### Search among crystals that contain tantalum by effective electron mass

Which of 14 crystals that contain tantalum has an effective electron mass of 1.064 mₑ, within 0.030 mₑ? The effective electron mass is calculated for one candidate at a time with PBEsol in VASP.

From earlier calculations, the minimum direct gap of every candidate is already known, as listed below.

| candidate | minimum direct gap (eV) |
|---|---|
| LiTa2CuO6 (R32) | 0.9 |
| LaTaPb2O6 (Fm-3m) | 1.6 |
| BaTaSbO6 (P312) | 2.7 |
| CaTaBiO6 (F-43m) | 1.1 |
| Ta2S5 (Pbam) | 0.6 |
| TaPb2AsO6 (Amm2) | 1.4 |
| Ta2Cd2O7 (Fd-3m) | 2.4 |
| Sr2TaBiO6 (C2/m) | 2.5 |
| LiTaTe2 (P6_3/mmc) | 1.0 |
| Li4YTaO6 (C2) | 4.0 |
| TaNb3Ga4O16 (C2) | 3.3 |
| TaNbN2 (Imm2) | 0.6 |
| TaNbS5 (P2/m) | 0.5 |
| LuYTaNbO8 (P2) | 3.8 |

In earlier results for crystals that contain tantalum, those with a larger minimum direct gap were mostly the ones with a larger effective electron mass. This is used to pick the next candidate. A first calculation, for LaTaPb2O6, yields an effective electron mass of 0.278 mₑ. Since the result is too low, the next candidate has a larger minimum direct gap. TaNb3Ga4O16, with 3.3 eV, gives 1.065 mₑ. Since the result falls within the tolerance of the target, this crystal is the answer and the search ends.